**The strain along [0001] under uniaxial stress at which MgB2 (P6/mmm) attains a prescribed volume per atom**

At which strain along [0001] under uniaxial stress does the volume per atom of MgB2 (P6/mmm) come to 9.66 Å³, within a tolerance of 0.01 Å³? Calculations with PBE, carried out in VASP 6.6.1, are used to answer this. Runs were possible at -1.6, -0.8, 0, +0.8 and +1.6 % only, and the discussion below is confined to these settings.

As a starting point, the calculation at 0 % gives 9.60 Å³. At +0.8 %, the calculation gives 9.66 Å³. This setting was selected because the preceding value was too low and because stretching a crystal usually gives it more volume. The target is reached at +0.8 %, with a value of 9.66 Å³, after two runs.